### Tuning the volume per atom of RbPb2PBr2 (P-6m2) by varying the biaxial strain in the (0001) plane

The task is to find the biaxial strain in the (0001) plane that gives RbPb2PBr2 (P-6m2) a volume per atom of 35.06 Å³ within 0.10 Å³. Each run is an RPBE calculation in SIESTA. Only -2, -1, 0, +1 and +2 % are available as settings for the runs.

I started at -2 %, which gives 34.54 Å³. So far the value is too low. The next setting follows from the fact that stretching a crystal usually gives it more volume, which points to -1 %. Its result is 35.05 Å³. This is close enough to 35.06 Å³, and the search ends after two runs.